Target: an effective hole mass of 1.91 mₑ for CaF2 (fluorite), with a tolerance of 0.01 mₑ. The setting to vary is the pressure, and the calculations use PBEsol in GPAW 26.7.0. We can only run the calculations at 0, 2, 4 and 8 GPa.

We start at 2 GPa and get 1.88 mₑ. Too low so far. To learn which way to move, we add a run at 0 GPa, which gives 1.91 mₑ. This is within the tolerance, so the search ends here.